Determination of the share of C replaced by B that yields a prescribed mean nearest-neighbour distance in NbV2C3 (P-3m1)

A sequence of runs with MACE-MPA-0 in MACE is carried out to identify the share of C replaced by B at which the mean nearest-neighbour distance of NbV2C3 (P-3m1) equals 2.115 Å within 0.001 Å. The settings considered here are restricted to 0, 33.3, 66.7 and 100 %.

The search is begun at 66.7 %, where 2.160 Å is found. Since the value is too high and the direction of change is not yet known, a second calculation is carried out at 33.3 %, yielding 2.118 Å. The change was in the correct direction but insufficient. A run further on, at 0 %, yields 2.115 Å. The result is therefore sufficiently close to the target of 2.115 Å, and no further runs were needed.